The target is a mean nearest-neighbour distance of 1.9155 Å for Li2TaNbO6 (R3), with a tolerance of 0.0020 Å. The setting varied is the biaxial strain in the (0001) plane. Each run uses PBEsol in VASP 6.6.1. The set of possible settings was limited to -2, -1, 0, +1 and +2 %.

Run one is at +1 %, with a result of 1.9400 Å. The value obtained so far is too high. Since stretching a crystal usually moves its atoms apart, the search moves to -1 %. This run gives 1.9236 Å. Fitting a straight line to the last two runs points to about -2.0 %. We take -2 % as the nearest option. The result is 1.9159 Å. The result is within the tolerance. No further runs are needed.